At which biaxial strain in the (100) plane does the in-plane stress of MnCu2SnS4 (I-42m) come to 0.43 GPa, within 0.09 GPa? Calculations with PET-OMat-S in UPET answer this. Only the settings -1.5, -0.75, +0.75 and +1.5 % are available for this search.

The initial setting is −1.5 %, and the result is −0.95 GPa.

So far the result is too low, and more stretching needs more tensile stress. The next run therefore uses −0.75 % and yields −0.47 GPa.

By a linear estimate from the last two runs, the target lies at about +0.66 %. At the nearest setting, +0.75 %, the result is 0.47 GPa.

The value falls within the tolerance of the target, which ends the search.